## Matching a wanted density among crystals of two elements

Can one of 12 crystals of two elements reach a density of 5.94 g/cm³? A match within 0.30 g/cm³ counts. We test candidates one after another with PBE, run in the unnamed code. The table below gives the mean atomic mass of each candidate, which is known in advance.

| candidate | structure | mean atomic mass (u) |
|---|---|---|
| TiTa7 | Cmmm | 164.31 |
| BSe2 | cubic Laves | 56.25 |
| BiSe3 | Fm-3m | 111.47 |
| GaSb2 | P6_3/mmc | 104.41 |
| Mg2O | rutile | 21.54 |
| SiB4 | P3m1 | 14.27 |
| Cs3Cl2 | Pm-3m | 93.93 |
| KSi2 | Pccm | 31.76 |
| CaNb3 | Cu3Au type | 79.70 |
| HfB2 | I4/mmm | 66.70 |
| AlRu4 | I4/m | 86.25 |
| TeF3 | P4/mmm | 46.15 |

Earlier results give a useful hint, at least for crystals of two elements. The mean atomic masses and densities mostly move together. So a candidate with a higher mean atomic mass likely has a higher density.

1. The search begins with BiSe3. The calculation gives 7.94 g/cm³.
2. The result is above the target. We turn to a crystal with a lower mean atomic mass: Cs3Cl2, at 93.93 u. Its result is 2.49 g/cm³.
3. Draw a straight line through the last two points. It reaches the target at a mean atomic mass of roughly 105.03 u. GaSb2, at 104.41 u, is the closest match left. It gives 6.45 g/cm³.

The search has not found the crystal it was after. Its mean atomic mass should be between 93.93 u and 104.41 u, judging by the results so far and by the rule that steered the search. None of the candidates not yet tried lies there. The nearest result was for GaSb2, at 6.45 g/cm³.